I wanted to find the share of S replaced by Te at which PbS (rock salt) has a Young's modulus of 62.68 GPa (tolerance 0.50 GPa), so I ran VASP with PBE at several settings. I can't choose the setting freely. The runs can be done at 0, 25, 50, 75 and 100 % and at no other values.

The first calculation was at 25 %. It came out at 68.20 GPa. That is too high, and from one run I couldn't tell which way to go, so I tried 0 % next. It gave 74.64 GPa. A linear estimate from the two latest runs gives about 46 %. The nearest available setting is 50 %, and there the result was 63.81 GPa. That moved toward the target, though not enough. I continued to 100 % and got 59.21 GPa. With 50 % and 100 % on either side of the target, the next run was at 75 %. It gave 61.17 GPa. I ended without a setting that works. 50 % and 75 % are adjacent settings whose results bracket 62.68 GPa, yet both miss the tolerance. 50 % comes closest at 63.81 GPa, and interpolating linearly puts the target near 61 %.